The question is simple to state: what share of Sn replaced by Al gives SrLiSn (P6_3/mmc) a formation energy of -0.462 eV/atom, to within 0.030 eV/atom? Calculations with PBEsol in VASP 6.6.1 provide the answer. The settings at which I am able to carry out runs are 0, 25, 50, 75 and 100 %.

My first run is at 100 %. The result is -0.049 eV/atom.

At the extreme setting I started from, the result was too high. With just one direction left open, 50 % is next, and it gives -0.324 eV/atom.

A linear estimate based on the last two runs gives about 25 %. Since 25 % is the nearest setting available, I run it and find -0.452 eV/atom.

That is close enough to the target of -0.462 eV/atom, and I stop after three runs.